Search among crystals that contain gallium for a target effective electron mass

Among 12 crystals that contain gallium, one with an effective electron mass of 0.32 mₑ is sought. The tolerance is 0.01 mₑ. Calculations use r2SCAN in the unnamed code and cover one candidate per run.

Known values of the band gap from earlier calculations are listed for all candidates.

```
candidate            band gap (eV)
AlGaO3 (R3)                   4.78
AlGaIn2Se4S2 (P1)             0.52
Ga7BP8 (Pm)                   1.31
YGa2InO6 (P-3m1)              2.56
Al2GaAg3Se6 (C2)              0.95
AlGaInSb2P (C222_1)           0.56
Al5Ga3As4P4 (Cm)              0.71
AlGaTeO6 (P-42_1m)            2.46
AlGaSbP (P3m1)                0.69
GaIn4As2P3 (Imm2)             0.64
AlGa2SbAs2 (Pm)               0.63
Ga3AsP2O12 (C2)               4.65
```

Earlier results cover crystals that contain gallium. Within this group, the effective electron mass is mostly larger when the band gap is larger. This trend guides the next choice.

1. The search starts with Al2GaAg3Se6. The calculated effective electron mass is 0.14 mₑ.
2. Too low. The next pick is YGa2InO6, whose band gap is larger, at 2.56 eV. It gives 0.32 mₑ.

This crystal matches the target of 0.32 mₑ. The search is complete after two runs.